Runs with PET-OMAD-S in UPET 0.3.1 search for the biaxial strain in the (001) plane that brings the density of In8AsP7 (Fmm2) to 4.88 g/cm³, within 0.01 g/cm³. At -1, 0, +1 and +2 % a run is possible, and at no other setting.

A first calculation at +1 % returns 4.84 g/cm³.

Current value: too low. It is known that stretching a crystal usually lowers its density. Accordingly, -1 % comes next and gives 4.92 g/cm³.

By a linear estimate, the target lies near 0.0 %. The next run uses the nearest setting, 0 %, and returns 4.88 g/cm³.

This lies within the tolerance. Done in three runs.

The table gives every run, in order of execution.

```
strain (%)  density (g/cm³)
1                      4.84
-1                     4.92
0                      4.88
```